The degree of spin polarisation near the Fermi level of 13 crystals with the Heusler structure is calculated one candidate after another with WC in FLEUR, until one is within 4 % of 98 %. Structural relaxation had been carried out beforehand with PBEsol.

Each candidate is listed below with its known mean atomic mass.

```
candidate	mean atomic mass (u)
VMn2Sn	69.9
Co2NiGe	62.3
CrFe2Si	47.9
MnGaPt2	128.7
VFe2Sn	70.3
Co2WSi	82.4
MnPd2Ge	85.1
NiRh2Sn	95.8
FeRu2Si	71.5
VFeRu2	77.2
MnGaNi2	60.5
MnCo2Ge	61.4
CoRu2Sn	94.9
```

The choice was guided by earlier results for crystals with the Heusler structure, in which a higher mean atomic mass mostly comes with a lower degree of spin polarisation near the Fermi level.

VMn2Sn is calculated first. Its degree of spin polarisation near the Fermi level is 82 %.

The value is under the target. Next is MnGaNi2, whose mean atomic mass is lower, at 60.5 u. The result is 31 %.

For MnGaNi2, the result moved away from the target despite the rule of thumb. This indicates that mean atomic mass alone is not decisive. Because the result is too low, CrFe2Si is calculated next, as its mean atomic mass of 47.9 u is lower. It gives 98 %.

Since the result agrees with 98 %, this crystal is the one that was looked for.